A target minimum direct gap among crystals of three elements

Calculations with PBEsol+D3(BJ)-ATM, run in the unnamed code, are used here to find which of 9 crystals of three elements has a minimum direct gap of 1.45 eV, within a tolerance of 0.10 eV, testing one candidate at a time.

The table below gives the mean nearest-neighbour distance for each candidate, taken from earlier calculations.

```
candidate	structure	mean nearest-neighbour distance (Å)
ZrGeO4	I-4m2	1.92
ZrTiO4	I-4m2	1.97
BaTiO3	Amm2	2.07
LiAlO2	R-3m	1.95
LiHO	P4/nmm	1.29
SiCO4	Cmmm	1.62
NaMgAs	P4/nmm	2.74
WSeS	R3m	2.43
NaMgP	P4/nmm	2.65
```

The choice of candidates is guided by what earlier results show for crystals of three elements: a larger mean nearest-neighbour distance usually comes with a smaller minimum direct gap.

The first candidate is ZrTiO4, whose minimum direct gap comes out at 2.56 eV. This is too high, so the next candidate should have a larger mean nearest-neighbour distance: WSeS, with 2.43 Å. It gives 1.93 eV. A straight line through the last two results puts the target at a mean nearest-neighbour distance of about 2.78 Å. Of the candidates left, NaMgAs comes nearest (2.74 Å), and it gives 1.19 eV. Joining the last two results with a straight line points to a mean nearest-neighbour distance near 2.63 Å. The closest remaining candidate is NaMgP, at 2.65 Å, which yields 1.83 eV. That is where the search ends without a match. Judging by the results so far and the rule that guided the search, the crystal we are after should have a mean nearest-neighbour distance between 2.65 Å and 2.74 Å, yet none of the candidates not yet tried falls in that range. The closest result, 1.19 eV, came from NaMgAs.